Which of the crystals that contain cadmium reaches the wanted band gap

Out of 11 crystals that contain cadmium, one with a band gap of 1.8 eV is sought, within 0.1 eV. Each candidate is calculated in turn with LDA in GPAW 26.7.0. Before these calculations, the structures had been relaxed with r2SCAN. The mean atomic mass of every candidate is known beforehand:

| candidate | mean atomic mass (u) |
|---|---|
| Zn2CdS3 (Cmc2_1) | 57 |
| Cd6Te3Se2S (P3m1) | 104 |
| ZnCdRh4O8 (F-43m) | 51 |
| Cd2PbTe2Se (Cm) | 128 |
| CdSnSe2 (P4/mmm) | 97 |
| Cd2HgTeSeS (C2) | 111 |
| Cd2SiGeO6 (P2_1/c) | 42 |
| ZnGa4CdO8 (F-43m) | 42 |
| CdTiO3 (Pmc2_1) | 42 |
| InCdAsS (R3m) | 84 |
| SrCdO2 (P4/mmm) | 58 |

For crystals that contain cadmium, earlier results show that the band gap is mostly smaller where the mean atomic mass is higher. This helps in choosing which candidate to try.

The first calculation, for Cd2HgTeSeS, gives 0.0 eV. Since the value is too low, ZnCdRh4O8 is chosen next for its lower mean atomic mass, 51 u. It gives 0.6 eV. The result is below the target. A crystal with a lower mean atomic mass is next, Cd2SiGeO6 at 42 u, and it gives 1.8 eV. This crystal is the one that was looked for, and the search ends after three runs.